# Target minimum direct gap: a search through crystals of space group Fm-3m

Goal: among 14 crystals of space group Fm-3m, a crystal with a minimum direct gap of 6.731 eV (within 0.200 eV). Each candidate was run singly with LDA in SIESTA 5.4.2. Before these runs, the structures had been relaxed using r2SCAN.

Candidates, with their mean atomic mass already known:

| candidate | mean atomic mass (u) |
|---|---|
| Ba2ScTaO6 | 59.7 |
| Ba2ZrGeO6 | 53.5 |
| Ba2TaInO6 | 66.6 |
| TiSnPb2O6 | 67.7 |
| Ba2YTaO6 | 64.1 |
| K2NaAlF6 | 24.2 |
| K2TaNbO6 | 44.8 |
| KNa2InF6 | 31.4 |
| Ba2ZrSnO6 | 58.1 |
| Ca2ZrSnO6 | 38.6 |
| Sr2HfPbO6 | 65.7 |
| Rb2PtI6 | 125.3 |
| Cs2NaAlF6 | 43.0 |
| K3SbCl6 | 45.2 |

Previous results for crystals of space group Fm-3m had shown that the minimum direct gap was mostly smaller where the mean atomic mass was higher. This was used to pick candidates.

Started with K3SbCl6, which gave 3.209 eV. Since the value was too low, the next candidate needed a lower mean atomic mass. K2NaAlF6, at 24.2 u, was run and gave 6.920 eV. The value fell within the tolerance, so the search ended with this crystal.